## Exercise: setting the lattice parameter a of SnPbSeS (Amm2) by changing the pressure

We want to know at which pressure the lattice parameter a of SnPbSeS (Amm2) comes to 4.1779 Å, allowing 0.0060 Å either way. r2SCAN calculations in VASP will tell us. The settings you can choose from are 0, 2, 4 and 6 GPa, and nothing in between can be run.

Our first run is at 0 GPa. The result is 4.2711 Å. At this point the result is too high, and pressure usually shortens the lattice parameters. The search therefore continues with 2 GPa, which yields 4.2213 Å.

A straight line through the last two runs reaches the target at about 3.7 GPa. The nearest available setting is 4 GPa, which gives 4.1799 Å. That meets the target of 4.1779 Å within the tolerance, and the search ends.